# Locating a crystal with a specified formation energy among crystals that contain magnesium

Of 13 crystals that contain magnesium, the aim was to identify one with a formation energy of -1.20 eV/atom, to within 0.09 eV/atom. The formation energy was obtained with PBE in GPAW 26.7.0, candidate by candidate. Earlier calculations had provided the mean nearest-neighbour distance for every candidate. These values are given in the following table.

```
candidate           mean nearest-neighbour distance (Å)
MgZnGeSe4 (C2/m)                                   2.48
MgCoF4 (Cmmm)                                      2.03
Mg3ZnO4 (Pm-3m)                                    2.14
NaMgGe (P4/nmm)                                    2.92
Mg6ZnCd3O10 (Pm)                                   2.16
Mg2Cd3Te4Se (Cm)                                   2.76
Mg3ZnCd2O6 (C2/m)                                  2.14
CaMgS2 (R-3m)                                      2.70
MgCdSeS (R3m)                                      2.52
Mg2CuGe (F-43m)                                    2.84
MgZnCdS2O (Cmc2_1)                                 2.24
Mg2SeS (P3m1)                                      2.50
MgPbSeS (Pmm2)                                     2.62
```

Among crystals that contain magnesium, earlier results had shown that a larger mean nearest-neighbour distance was mostly accompanied by a higher formation energy. I used this to choose the next candidate.

The first candidate was MgCoF4, whose formation energy came out as -2.60 eV/atom. The value fell short of the target, and MgCdSeS, whose mean nearest-neighbour distance of 2.52 Å was larger, was calculated next. It gave -0.98 eV/atom. Based on a linear estimate from the last two results, the target corresponded to a mean nearest-neighbour distance of about 2.45 Å. Next came MgZnGeSe4, the nearest remaining candidate (2.48 Å), which gave -0.46 eV/atom. Contrary to the rule of thumb, MgZnGeSe4 moved the result away from the target. The mean nearest-neighbour distance evidently did not decide the outcome on its own, and the search went on. As the result lay above the target, MgZnCdS2O was taken next for its smaller mean nearest-neighbour distance of 2.24 Å, and it gave -1.19 eV/atom. The search therefore ended with this crystal, which came within the tolerance of the target.